Matching a density of states near the Fermi level within crystals that contain gallium

This search goes through 8 crystals that contain gallium until one reaches a density of states near the Fermi level of 0.72 states/eV per atom within 0.02 states/eV per atom. Calculations use optB88-vdW in VASP 6.6.1, one candidate at a time. All calculations start from structures relaxed with PBE+D3(BJ). For all candidates, the mean atomic mass is known in advance:

| candidate | structure | mean atomic mass (u) |
|---|---|---|
| KGaSeS | P3m1 | 55.0 |
| GaCuSb2Te5 | P3m1 | 112.8 |
| VGaSe2S2 | P-6m2 | 57.1 |
| Ga2Ag2Se3S | P3m1 | 78.0 |
| GaAuSeS | P-6m2 | 94.4 |
| GaAuSeS | R3m | 94.4 |
| LiGaSeS | P-6m2 | 46.9 |
| Ga2Au2Se3S | P3m1 | 100.3 |

Among crystals that contain gallium, a higher mean atomic mass has mostly gone with a lower density of states near the Fermi level in earlier results. The search uses this to pick candidates.

Starting with Ga2Au2Se3S, we obtain a density of states near the Fermi level of 0.57 states/eV per atom. The result is below the target. We move to a lower mean atomic mass and try Ga2Ag2Se3S (78.0 u), which gives 0.67 states/eV per atom. That is too low, so a crystal with a lower mean atomic mass comes next: VGaSe2S2, with a mean atomic mass of 57.1 u. It gives 0.71 states/eV per atom. This crystal meets the target of 0.72 states/eV per atom within tolerance, so the search stops.